We looked for a crystal with a defect formation energy of 1.304 eV, within 0.100 eV, among 15 lithium vacancies. Each candidate was calculated in turn with MACE-MPA-0 in MACE. Previous calculations supplied the outward shift of the neighbours of all candidates, which are set out in the following table.

```json
[
  {"candidate": "NaLiNb2O6", "crystal structure": "R3", "defect": "Li vacancy, cell of 39 atoms", "mean outward shift of neighbours (Å)": 0.12},
  {"candidate": "Li3BiO4", "crystal structure": "P2/c", "defect": "Li vacancy (site 2 of 3), cell of 31 atoms", "mean outward shift of neighbours (Å)": 0.13},
  {"candidate": "Li2CO3", "crystal structure": "C2/c", "defect": "Li vacancy, cell of 35 atoms", "mean outward shift of neighbours (Å)": 0.16},
  {"candidate": "LiTaO3", "crystal structure": "R3c", "defect": "Li vacancy, cell of 39 atoms", "mean outward shift of neighbours (Å)": 0.09},
  {"candidate": "LiMg", "crystal structure": "Amm2", "defect": "Li vacancy, −1.5% biaxial strain in the (10-10) plane, cell of 31 atoms", "mean outward shift of neighbours (Å)": -0.02},
  {"candidate": "Ba2LiOsO6", "crystal structure": "Fm-3m", "defect": "Li vacancy, cell of 39 atoms", "mean outward shift of neighbours (Å)": 0.06},
  {"candidate": "CaLiSb", "crystal structure": "P4/nmm", "defect": "Li vacancy, +1% biaxial strain in the (001) plane, cell of 23 atoms", "mean outward shift of neighbours (Å)": 0.02},
  {"candidate": "NaLiS2", "crystal structure": "P3m1", "defect": "Li vacancy (site 2 of 4), cell of 47 atoms", "mean outward shift of neighbours (Å)": 0.17},
  {"candidate": "Li2S", "crystal structure": "I4/mmm", "defect": "Li vacancy, −1% biaxial strain in the (001) plane, cell of 47 atoms", "mean outward shift of neighbours (Å)": 0.12},
  {"candidate": "Li2AuGe", "crystal structure": "F-43m", "defect": "Li vacancy (next to 4 Au and 4 Li), cell of 31 atoms", "mean outward shift of neighbours (Å)": -0.25},
  {"candidate": "Li5SbO5", "crystal structure": "C2/m", "defect": "Li vacancy (site 1 of 3), cell of 43 atoms", "mean outward shift of neighbours (Å)": 0.12},
  {"candidate": "Li2ZrN2", "crystal structure": "P-3m1", "defect": "Li vacancy, cell of 44 atoms", "mean outward shift of neighbours (Å)": -0.08},
  {"candidate": "CaLiP", "crystal structure": "P-62m", "defect": "Li vacancy, cell of 26 atoms", "mean outward shift of neighbours (Å)": -0.01},
  {"candidate": "LiMgPtSn", "crystal structure": "F-43m", "defect": "Li vacancy, cell of 31 atoms", "mean outward shift of neighbours (Å)": -0.10},
  {"candidate": "Li2MgPb", "crystal structure": "Heusler", "defect": "Li vacancy, cell of 31 atoms", "mean outward shift of neighbours (Å)": -0.16}
]
```

Among lithium vacancies, a larger outward shift of the neighbours had mostly gone with a higher defect formation energy in earlier results. The choice of candidates followed this trend.

The first crystal calculated was the Li vacancy in Li5SbO5. Its defect formation energy came out at 3.185 eV. Since the result was too high, the search moved to the Li vacancy in CaLiP, a crystal with a smaller outward shift of the neighbours of -0.01 Å. Its value was 1.240 eV. The crystal examined last was accordingly the one being looked for.